Which of 15 crystals that contain nitrogen has a maximum zone-centre phonon frequency without LO shift of 309.6 cm⁻¹, within 20.0 cm⁻¹? We calculate the maximum zone-centre phonon frequency without LO shift one candidate at a time with PET-MAD-S 1.6 in UPET.

Each candidate's mean nearest-neighbour distance, taken from earlier calculations, is listed in the table.

| candidate | structure | mean nearest-neighbour distance (Å) |
|---|---|---|
| AlRuN2 | R-3m | 2.05 |
| Ti2VCN2 | I4/mmm | 2.07 |
| ZrHf3N4 | Cmmm | 2.26 |
| InBAsN | R3m | 1.83 |
| Zr2MoN3 | P-3m1 | 2.24 |
| YScBN3 | P3m1 | 2.15 |
| Pb4Bi2PN | Amm2 | 2.81 |
| Ti2TaWN2 | P4mm | 2.17 |
| TiAl3N4 | P-43m | 1.91 |
| Sc2Ga3InN6 | Amm2 | 2.08 |
| Ta2VCN2 | Amm2 | 2.01 |
| B3PN2 | Imm2 | 1.65 |
| Y2GaInN4 | P4/mmm | 2.26 |
| ZrHfNb2N4 | P-6m2 | 2.23 |
| Sc4BN5 | C2/m | 2.07 |

The choice is guided by earlier results for crystals that contain nitrogen: those with a larger mean nearest-neighbour distance mostly have a lower maximum zone-centre phonon frequency without LO shift. ZrHf3N4 is tried first, with a maximum zone-centre phonon frequency without LO shift of 526.5 cm⁻¹. The value is too high. Pb4Bi2PN, with a larger mean nearest-neighbour distance (2.81 Å), gives 306.3 cm⁻¹. This crystal is the one sought, and the search ends.